Which of these 13 crystals that contain iron has a minimum direct gap of 0.735 eV, within 0.060 eV? I calculated the minimum direct gap with r2SCAN in the unnamed code, one candidate at a time. For each candidate, the formation energy from earlier calculations is as follows.

| candidate | formation energy (eV/atom) |
|---|---|
| FeSe2 (Pnnm) | -0.301 |
| BiFeO3 (R3c) | -1.478 |
| FeSi (P2_13) | -0.274 |
| VFeP (half-Heusler) | -0.645 |
| FeSbI (Pmn2_1) | 0.170 |
| FeRuTe4 (P2/m) | -0.225 |
| FeTeSe (Pmn2_1) | -0.158 |
| TiFe2Sn (Heusler) | -0.073 |
| FeTe2 (Pnnm) | -0.066 |
| FeF2 (P4_2/mnm) | -2.370 |
| FeAsSe (P2_1/c) | -0.206 |
| FeTeS (Pmn2_1) | -0.209 |
| AlFeO3 (R32) | -2.445 |

Earlier results for crystals that contain iron show that those with a higher formation energy mostly have a smaller minimum direct gap. I used this to guide the choice.

1. I began with FeRuTe4 and got 1.105 eV.
2. To bring the value down I chose FeSbI, with a higher formation energy (0.170 eV/atom). It gives 0.778 eV.

That is close enough to 0.735 eV, so the search ends with this crystal.